Which of 9 crystals of space group C2 has a longitudinal speed of sound of 5.54 km/s, within 0.09 km/s? To answer this, candidates are calculated one after another using GFN1-xTB in tblite.

Earlier calculations give the following values of mean nearest-neighbour distance for the candidates.

```
candidate,mean nearest-neighbour distance (Å)
Ga3In2P5,2.4453
Si5Ge6Sn,2.4658
ZrTi5C2N2,2.0491
AlGa3In6P10,2.4922
Al5As2P3,2.3883
Si5SnC6,1.9287
HfTi5C2N2,2.0502
Al2AsP,2.3877
In7As2P5,2.5883
```

Previous results show a tendency, within crystals of space group C2, for a larger mean nearest-neighbour distance to go with a lower longitudinal speed of sound. This informs the order in which candidates are examined.

A first calculation, for HfTi5C2N2, returns 6.55 km/s. Since the result is above the target, Al2AsP is chosen next for its larger mean nearest-neighbour distance of 2.3877 Å. Its result is 6.06 km/s. With the value above the target, a candidate with a larger mean nearest-neighbour distance is needed, and Si5Ge6Sn (2.4658 Å) gives 5.53 km/s. That matches the target of 5.54 km/s to within tolerance, so this crystal is the one sought, found after three runs.